The task is to pick, from 14 sheets that contain selenium, one with a minimum direct gap of 0.621 eV, allowing 0.070 eV either way. The minimum direct gap of each candidate is calculated with rSCAN in VASP, one at a time. Earlier calculations already give the mean nearest-neighbour distance of each candidate, as listed in the following table.

```
candidate	mean nearest-neighbour distance (Å)
BiAs3Te3Se3	2.6770
Sc3BiTe3Se3	2.7519
WSe2	2.5344
MoSe2	2.5300
GeBi2Te3Se	2.9892
PbSe	2.7935
InSe	2.6507
ZrSe2	2.7154
BiSb3Te3Se3	2.8945
In3BiTe3Se3	2.7775
BiSbSe3	2.8637
GeSe	2.5385
GeSb2Te3Se	2.9372
CdSe	2.5539
```

Our choice was guided by earlier results for sheets that contain selenium, which show that those with a larger mean nearest-neighbour distance mostly have a smaller minimum direct gap.

1. We start with ZrSe2. Its minimum direct gap is 1.333 eV.
2. The result is above the target. Following the rule of thumb, we turn to a larger mean nearest-neighbour distance and try BiSb3Te3Se3 (2.8945 Å), which gives 1.073 eV.
3. That is too high. The next candidate should have a larger mean nearest-neighbour distance, so we choose GeBi2Te3Se, with 2.9892 Å, and obtain 0.607 eV.

This crystal is therefore the one we set out to find, with 0.621 eV as the target, and no further candidates needed checking.